Search over pressure for a target volume per atom of ZnSnO2 (P2_1/m)

The target is a volume per atom of 14.1 Å³ for ZnSnO2 (P2_1/m), with a tolerance of 0.1 Å³. The setting varied is pressure, and each point is calculated with rev-vdW-DF2 in VASP 6.6.1. Runs are restricted to 0, 5, 10 and 15 GPa, with no intermediate settings possible.

The first run, at 0 GPa, gives 15.4 Å³. Because pressure lowers the volume per atom, a value that is too high points to 10 GPa as the next setting. That run gives 13.3 Å³. By a linear estimate, the target lies at about 6.2 GPa. The next run uses 5 GPa, the nearest available, and gives 14.0 Å³. The tolerance is met, and the search concludes.

The runs, in the order in which they were made:

| pressure (GPa) | volume per atom (Å³) |
|---|---|
| 0 | 15.4 |
| 10 | 13.3 |
| 5 | 14.0 |